Calculations with mBJ in VASP are made, one candidate after another, to find which of 13 crystals of four elements reaches a band gap of 1.089 eV within 0.100 eV. All structures used here were first relaxed with PBE+D3(BJ). Known in advance for all candidates is the mean atomic mass, as listed here:

```
candidate,structure,mean atomic mass (u)
Sb2SeSI2,Pmn2_1,101.4
MoGeN2F4,Amm2,34.1
WMoSe2S2,Cm,83.6
LiInH2F2,R3m,27.0
BiSbTeS2,R3m,104.5
InBi2SbTe6,Cm,142.0
GaBAsN,P-6m2,42.4
Cd2AsPTe6,Cm,109.6
MoGeAs2F4,Amm2,49.3
BiSbTeSe2,P2/m,123.3
Hf2SiGeTe8,Cm,123.2
Hf2TiSnS8,Cm,65.0
WMoTe2S2,P-6m2,99.9
```

Earlier results for crystals of four elements show that those with a higher mean atomic mass mostly have a smaller band gap. This guides the choice of candidates.

Cd2AsPTe6 is calculated first and gives 0.413 eV. A lower mean atomic mass is called for, as the last value was too low. For WMoSe2S2, with a mean atomic mass of 83.6 u, the calculation gives 0.929 eV. The last two results, joined by a straight line, suggest a mean atomic mass of about 75.5 u. Among the candidates not yet calculated, Hf2TiSnS8 (65.0 u) is closest. It gives 0.975 eV. Since the value is too low, MoGeAs2F4 is calculated next, its mean atomic mass (49.3 u) being lower. The result is 1.025 eV. Its value lies within the tolerance, and this crystal is accordingly the one that was sought. The search required four runs.